Finding a crystal with a given density of states near the Fermi level among crystals that contain titanium

Our goal is a crystal with a density of states near the Fermi level of 0.341 states/eV per atom, allowing 0.020 states/eV per atom either way. There are 13 crystals that contain titanium to choose from, and each calculation, done with PBE in VASP 6.6.1, covers one of them. The table below gives the mean atomic mass of each candidate, which is known beforehand.

```
candidate,mean atomic mass (u)
Ti3VSi2Ge2 (Pmmm),49
Ti2P4Te (P-6m2),50
TiNbSi3Ge (C2),50
TiNb4N5 (I4/mmm),49
TiMoC2 (R-3m),42
LuYTi2O6 (P4/mmm),46
TiAl2CoPt2 (Amm2),92
TiMo (CsCl type),72
TiZnSbN (P3m1),62
Zr2TiVSi4 (Pmmm),49
TiTe (NiAs type),88
TiAl2Ag (P3m1),52
TiTaC2 (P6_3mc),63
```

This trend holds for crystals that contain titanium in earlier results: a higher mean atomic mass mostly comes with a higher density of states near the Fermi level. It helps us decide which candidate to try.

Starting with TiZnSbN, we get 0.559 states/eV per atom.

Too high a result points to a lower mean atomic mass, and Ti2P4Te, at 50 u, is calculated next, yielding 0.493 states/eV per atom.

That's above the target. Next is TiMoC2, whose mean atomic mass is lower at 42 u, and it gives 0.338 states/eV per atom.

So this crystal is the one we were looking for.